The goal here is to find, among 14 films that contain strontium, a crystal with a surface energy of 0.35 J/m², within 0.04 J/m². Each candidate is calculated separately with PBEsol in the unnamed code.

We start from the mean nearest-neighbour distance of each candidate, which earlier calculations have already provided:

| candidate | crystal structure | film | mean nearest-neighbour distance (Å) |
|---|---|---|---|
| SrBiClO2(100) | Cmcm | 5.7 Å | 2.36 |
| Sr2NbRuO6(100) | I4/m | 11.1 Å | 2.05 |
| Sr2N(11-20) | R-3m | 3.8 Å | 2.34 |
| SrZnO2(010) | Pnma | 8.3 Å | 2.02 |
| SrHfO3(100) | Pnma | 11.6 Å | 2.10 |
| Sr2As(100) | I4/mmm | 9.5 Å | 3.15 |
| Sr2ZnBiP(010) | P2_1/m | 4.5 Å | 2.54 |
| SrS3(100) | Aea2 | 16.9 Å | 2.29 |
| Sr2FeCuSO3(100) | P4/nmm | 9.6 Å | 2.14 |
| SrSO3(010) | P2_1/m | 10.5 Å | 1.73 |
| SrSnS2(010) | P2_1/c | 11.7 Å | 2.69 |
| SrZn2Ag(110) | P4/mmm | 9.7 Å | 2.79 |
| SrCl2(110) | fluorite | 7.3 Å | 2.92 |
| SrRu2As2(100) | I4/mmm | 8.3 Å | 2.56 |

In earlier results for films that contain strontium, the mean nearest-neighbour distance and the surface energy mostly move in opposite directions, so a larger mean nearest-neighbour distance points to a lower surface energy. This guides the choice.

The first candidate is Sr2NbRuO6(100), with a surface energy of 1.40 J/m². Too high. The next choice is SrZn2Ag(110), with a larger mean nearest-neighbour distance of 2.79 Å, and it yields 0.41 J/m². The linear estimate from the last two results is a mean nearest-neighbour distance of about 2.83 Å. The closest remaining candidate is SrCl2(110), with 2.92 Å, and it yields 0.33 J/m². Since this is close enough to 0.35 J/m², we have found the crystal and stop here after three runs.